Task: find the biaxial strain in the (001) plane at which the mean nearest-neighbour distance of TiWO4 (I-4m2) reaches 1.9394 Å, within 0.0020 Å. Calculations with r2SCAN in GPAW 26.7.0 answer this. Runs are possible only at -2.25, -1.5, -0.75 and 0 %.

At 0 %, the first result is 1.9532 Å. Current value: too high. It is known that stretching a crystal usually moves its atoms apart. Accordingly, -0.75 % comes next and gives 1.9388 Å. That is within the tolerance of the target, so the search ends.